## Finding a wanted Drude plasma energy among elemental crystals

Among 9 elemental crystals, I wanted to find one with a Drude plasma energy of 7.324 eV, allowing 0.200 eV. Rather than calculating all of them, I computed the Drude plasma energy with PBE in ABINIT for one candidate after another. For each candidate I already have the volume per atom from previous calculations, which the following table lists.

```
candidate  structure  volume per atom (Å³)
K                bcc                73.857
Al               fcc                16.467
Mo               bcc                15.816
Nb               bcc                18.158
K                fcc                73.879
Ca               fcc                42.116
Li               fcc                20.215
Ag               fcc                17.872
Re               fcc                14.988
```

To choose among the candidates, I rely on a trend seen in earlier results for elemental crystals: where the volume per atom is larger, the Drude plasma energy is mostly lower. The first candidate is Ca, with a Drude plasma energy of 4.232 eV. Since the value falls short of the target, the next candidate should have a smaller volume per atom. I chose Re (14.988 Å³) and obtained 9.372 eV. The straight line through the previous two points meets the target at a volume per atom near 25.797 Å³. I chose Li, at 20.215 Å³, as the nearest remaining candidate and found 6.640 eV. On a linear estimate, the target corresponds to a volume per atom of about 18.906 Å³. Among the candidates not yet tried, Nb is closest with 18.158 Å³. Its result is 9.080 eV. In all, I made four runs in this search. On the evidence of those runs and of the rule by which candidates were chosen, the crystal I was seeking should have a volume per atom between 18.158 Å³ and 20.215 Å³, but no candidate left untried lies in that interval. The closest value among my results was 6.640 eV, obtained for Li.